Which of 11 films with (10-10) faces has a surface energy of 1.8 J/m², within 0.1 J/m²? We calculate the surface energy for one candidate at a time with r2SCAN in VASP.

For each candidate, earlier calculations supply the mean nearest-neighbour distance, shown in the table that follows.

| candidate | crystal structure | film | mean nearest-neighbour distance (Å) |
|---|---|---|---|
| Pt2Si(10-10) | P-62m | 22.5 Å | 2.404 |
| NiRuSi(10-10) | P-62m | 17.3 Å | 2.398 |
| YOs2(10-10) | P6_3/mmc | 9.1 Å | 2.659 |
| TaW6(10-10) | R-3 | 3.4 Å | 2.529 |
| Cs2MgCdBr6(10-10) | P-3m1 | 13.1 Å | 2.901 |
| Sr(10-10) | hcp | 7.2 Å | 4.147 |
| ZrV2N3(10-10) | P-3m1 | 10.5 Å | 2.002 |
| ZrAl2(10-10) | P6_3/mmc | 13.7 Å | 2.749 |
| AlGa5N6(10-10) | P31m | 4.8 Å | 1.861 |
| BaMg2(10-10) | P6_3/mmc | 11.4 Å | 3.311 |
| CdSe(10-10) | wurtzite | 3.8 Å | 2.583 |

Earlier results for films with (10-10) faces show that those with a larger mean nearest-neighbour distance mostly have a lower surface energy. This guides the choice of the next candidate.

The first candidate is BaMg2(10-10), with a surface energy of 0.5 J/m².

To bring the result up toward the target, we choose a smaller mean nearest-neighbour distance: CdSe(10-10) with 2.583 Å, giving 0.3 J/m².

With CdSe(10-10), the result moves the wrong way despite the rule of thumb. Other factors besides the mean nearest-neighbour distance matter, and the search goes on. Since the value is too low, the next choice is ZrV2N3(10-10), with a smaller mean nearest-neighbour distance of 2.002 Å. The calculation returns 1.9 J/m².

This meets the target of 1.8 J/m², and the search stops after three runs.